# Matching a desired change in volume per atom within a set of point defects in crystals that contain molybdenum

The question here is which of 11 point defects in crystals that contain molybdenum has a change in volume per atom of 3.80 %, to within 0.10 %. I calculated the change in volume per atom of the candidates one after another with PET-OMat-S+D3(BJ), using UPET 0.3.1.

The following table gives the previously calculated distance to the site's neighbours for each candidate.

| candidate | crystal structure | defect | mean distance to neighbours (Å) |
|---|---|---|---|
| Mo4Te3SeS4 | Cm | Nb-doped, cell of 24 atoms | 2.5049 |
| WMoSeS3 | P3m1 | 11.1% Bi | 2.6855 |
| CaMoO4 | I4_1/a | V-doped, cell of 48 atoms | 1.7566 |
| WMoSe4 | Pmmn | 12.5% Bi | 2.8773 |
| Mo2TeSe3 | P3m1 | As-doped, cell of 24 atoms | 2.5753 |
| W2Mo2Se7S | Cm | I-doped, cell of 24 atoms | 2.7185 |
| Rb2AgMoCl6 | Fm-3m | S-doped, cell of 30 atoms | 2.3439 |
| MoS2 | P6_3/mmc | Fe-doped, cell of 24 atoms | 2.3039 |
| Mo2TeSe2S | P3m1 | Br-doped, +1.5% biaxial strain in the (0001) plane, cell of 24 atoms | 2.6011 |
| Mo4Se5S3 | Pm | 10% As | 2.5642 |
| WMoSe3S | P3m1 | V-doped, cell of 24 atoms | 2.4227 |

Among point defects in crystals that contain molybdenum, a larger distance to the site's neighbours has in earlier calculations mostly gone together with a larger change in volume per atom, and I relied on this to choose the next candidate. The first candidate was WMoSeS3 with 11.1% Bi, for which I obtained a change in volume per atom of 2.16 %. The value falls short of the target. I therefore chose a candidate with a larger distance to the site's neighbours, namely WMoSe4 with 12.5% Bi (2.8773 Å), and obtained 3.81 %. With 3.81 %, WMoSe4 with 12.5% Bi lies within the tolerance of the target. The search took two runs.